### Screening boron-doped crystals for a target maximum gap near the Fermi level

To find which of 11 boron-doped crystals reaches a maximum gap near the Fermi level of 5.54 eV within 0.09 eV, candidates are calculated in turn with GFN1-xTB in tblite. The distance to the site's neighbours of each candidate is already known from earlier calculations and is listed in the table below.

```
candidate,crystal structure,defect,mean distance to neighbours (Å)
Si3C5,P-43m,"B-doped, cell of 32 atoms",1.751
C,I4/mmm,"B-doped, cell of 32 atoms",1.594
Si4Ge5Sn,Cm,"B-doped, cell of 30 atoms",2.210
Si3Ge7,R3m,"B-doped, cell of 30 atoms",2.212
Si3Ge,R3m,"B-doped, +4.5% biaxial strain in the (0001) plane, cell of 28 atoms",2.255
SiGe,P3m1,"B-doped, cell of 24 atoms",2.216
Ge3C5,P-43m,"B-doped, cell of 64 atoms",1.754
Ge,P4_32_12,"B-doped, cell of 24 atoms",2.222
Si4SnC5,R3m,"B-doped, cell of 40 atoms",1.973
SiC,P6_3mc,"B-doped, −1.6% biaxial strain in the (0001) plane, cell of 32 atoms",1.975
Si7SnC8,Cm,"B-doped, cell of 32 atoms",2.021
```

Among boron-doped crystals, a larger distance to the site's neighbours has mostly gone together with a smaller maximum gap near the Fermi level in earlier results, and the search uses this as a guide.

We begin with B-doped SiC, for which the calculation gives 1.37 eV. As the result falls short of the target, we turn to a crystal with a smaller distance to the site's neighbours, namely B-doped C (1.594 Å), which yields 5.51 eV. B-doped C meets the target of 5.54 eV with 5.51 eV, after two runs.